Here I looked for the pressure that gives NiSi2 (fluorite) a density of 5.02 g/cm³, allowing a deviation of 0.01 g/cm³. All runs used SevenNet-0 in SevenNet. One thing to be aware of is that the setting cannot be varied freely. Runs are possible at 0, 3, 6 and 9 GPa and at no other values.

A first run at 0 GPa gives 4.75 g/cm³. The current result is too low, and pressure raises the density. Putting those two together, the next setting to try was 3 GPa. It gave 4.84 g/cm³. From the last two runs, a linear estimate gives about 9.0 GPa. Taking the nearest available setting, 9 GPa, the result is 5.02 g/cm³. That is close enough to 5.02 g/cm³, so no further runs were needed.